# Search among crystals that contain manganese for a given net spin moment per atom

Target: a net spin moment per atom of 1.994 μB, within 0.040 μB, among 11 crystals that contain manganese. Each candidate is calculated in turn with WC in Elk. A separate PBEsol relaxation preceded these calculations.

Values of density of states near the Fermi level from earlier calculations are given for each candidate in the table below.

| candidate | DOS within 0.2 eV of the Fermi level (states/eV per atom) |
|---|---|
| MnNi2Si (Heusler) | 0.7 |
| BaMn2Sn2 (I4/mmm) | 0.4 |
| MnFe2Si (Heusler) | 1.0 |
| MnTe (NiAs type) | 0.4 |
| MnCo (CsCl type) | 0.9 |
| MnS (NiAs type) | 0.4 |
| MnAl2 (fluorite) | 0.8 |
| BaMn2Pb2 (I4/mmm) | 0.4 |
| Ti3MnS6 (R-3) | 0.4 |
| MnZnTe2 (R-3m) | 0.5 |
| MnZn3 (Cu3Au type) | 0.6 |

Among crystals that contain manganese, a higher density of states near the Fermi level has mostly gone with a larger net spin moment per atom in earlier results. The choice is guided by this.

1. A first calculation, for MnZnTe2, gives 0.943 μB.
2. The result is too low, so a crystal with a higher density of states near the Fermi level is taken next: MnCo, with 0.9 states/eV per atom. It gives 1.989 μB.

This crystal matches the target, so the search is stopped. Total: two runs.